**Screening films with (100) faces for a target ionisation energy**

PBE calculations in VASP 6.6.1, done one candidate at a time, are used to find which of 13 films with (100) faces has an ionisation energy within 0.1 eV of 6.8 eV.

From earlier calculations we already know the mean nearest-neighbour distance of every candidate, as the following table shows.

```
candidate         crystal structure    film  mean nearest-neighbour distance (Å)
Sc2GeTe2Se2(100)               Imm2   5.7 Å                               2.6352
Ga5Sb4As(100)                 I-4m2   4.3 Å                               2.5906
MgTiO3(100)                    C2/m   6.3 Å                               1.8764
HfO2(100)                    Pca2_1  10.5 Å                               2.0100
LiBeP(100)                   P4/nmm   9.0 Å                               2.2810
Sc4InN5(100)                   I4/m  14.4 Å                               2.1694
ScInO3(100)                    C2/m   5.8 Å                               2.0695
HfTiO4(100)                    C2/m  10.2 Å                               1.9525
HgWTeO6(100)                P-42_1m   5.3 Å                               1.8525
Te5Se(100)                       C2  11.7 Å                               2.7394
Al6Sb2AsP3(100)                  C2   6.1 Å                               2.4222
Al5As2N3(100)                 I-4m2   3.5 Å                               1.9959
MgGeO3(100)                    C2/m  11.6 Å                               1.8822
```

Among films with (100) faces, a larger mean nearest-neighbour distance has mostly gone with a lower ionisation energy in earlier results. This guides which candidate to try next. First, Sc4InN5(100) is calculated, with a result of 3.9 eV. The value is too low. HgWTeO6(100), whose mean nearest-neighbour distance is smaller at 1.8525 Å, comes next and gives 7.3 eV. From a straight line through the two most recent results, the target corresponds to a mean nearest-neighbour distance of about 1.8991 Å. The closest remaining crystal is MgGeO3(100) (1.8822 Å), with a result of 6.8 eV. This crystal therefore meets the target of 6.8 eV, and the search is complete.